For TiN (rock salt), we want a lattice parameter a of 4.1420 Å (within 0.0060 Å) and ask which share of Ti replaced by V gives it. Calculations with PBEsol in VASP 6.6.1 were used to find out. Our choice was restricted to the settings we could actually run, which were 0, 25, 50, 75 and 100 %.

The run at 75 % comes out at 4.1086 Å. This is too low, and one run cannot tell us which way to go, so we tried 100 % next. It gives 4.0763 Å. The linear estimate from the last two runs is about 49 %. We used 50 %, the nearest available setting, which gives 4.1417 Å. That is within the tolerance, so the search stops here.

For reference, the following table collects every run described above in the order they were done.

\begin{tabular}{lr}
\hline
share replaced (\%) & a (Å) \\
\hline
75 & 4.1086 \\
100 & 4.0763 \\
50 & 4.1417 \\
\hline
\end{tabular}